**Finding the biaxial strain in the (100) plane that gives TiO2 (P4_2/mnm) a target volume per atom**

The question is which biaxial strain in the (100) plane brings the volume per atom of TiO2 (P4_2/mnm) to 10.21 Å³ within 0.02 Å³. I calculate this with LDA in SIESTA. My calculations cover -3, -1.5, 0, +1.5 and +3 % and nothing else.

At 0 %, the first result is 10.12 Å³.

The last result was too low. Since stretching a crystal usually gives it more volume, the target lies toward +1.5 %, and that run gave 10.21 Å³.

It meets the target of 10.21 Å³ within the tolerance, so I made no further runs.